### Transverse speed of sound among crystals of two elements

Which of these 11 crystals of two elements reaches a transverse speed of sound of 4.01 km/s? A miss of up to 0.08 km/s is allowed. We compute the transverse speed of sound of one candidate after another, using r2SCAN in the unnamed code. The table shows the mean nearest-neighbour distance for every candidate, taken from earlier calculations.

| candidate | mean nearest-neighbour distance (Å) |
|---|---|
| SiGe (Imm2) | 2.390 |
| AuSn (NiAs type) | 2.838 |
| NbIr (P4/mmm) | 2.800 |
| PtSi (Pnma) | 2.417 |
| SiC (P-6m2) | 1.768 |
| Y2O3 (R-3c) | 2.236 |
| W5Mo3 (R32) | 2.596 |
| ZnTe (zinc blende) | 2.647 |
| NiSi (Pnma) | 2.263 |
| TaMo2 (P-3m1) | 2.748 |
| ThAl (Cmcm) | 2.911 |

Earlier results for crystals of two elements show a pattern. Those with a larger mean nearest-neighbour distance mostly have a lower transverse speed of sound. This guides our choice. We begin with ThAl. It gives 2.23 km/s. This is below the target. Next comes W5Mo3, whose mean nearest-neighbour distance is smaller: 2.596 Å. It gives 2.84 km/s. That is too low. So we pick a crystal with a smaller mean nearest-neighbour distance: SiGe, whose mean nearest-neighbour distance is 2.390 Å. It gives 4.02 km/s. So this crystal is the one sought. We stop here.